Calculations with PBE in SIESTA are used to find the biaxial strain in the (010) plane at which the density of Hf3NbN4 (C2/m) comes to 12.634 g/cm³, within 0.040 g/cm³. The available runs cover -2.4, -1.2, 0, +1.2 and +2.4 % and nothing in between.

A first run at 0 % returns 12.254 g/cm³. So far the result is too low, and stretching a crystal usually lowers its density. That points the search toward -2.4 %, where the value becomes 12.636 g/cm³. With the target reached within the tolerance, no further runs are needed. In total the search took two runs.